Goal: a maximum zone-centre phonon frequency without LO shift of 191.0 cm⁻¹ for BiTeCl (P6_3mc), within 0.5 cm⁻¹, set by biaxial strain in the (0001) plane. All runs are PBE+D3(BJ) calculations in VASP 6.6.1. Only the following settings are available for runs: -0.8, 0, +0.8 and +1.6 %.

A first calculation at -0.8 % yields 196.9 cm⁻¹. The first run already used a setting at the end of the range, and its value came out too high. That leaves only the settings on one side of it, so the next run uses +0.8 %. It gives 190.8 cm⁻¹. The target is met within the tolerance, which ends the search. An interpolation between runs puts the exact value of 191.0 cm⁻¹ near +0.748 %.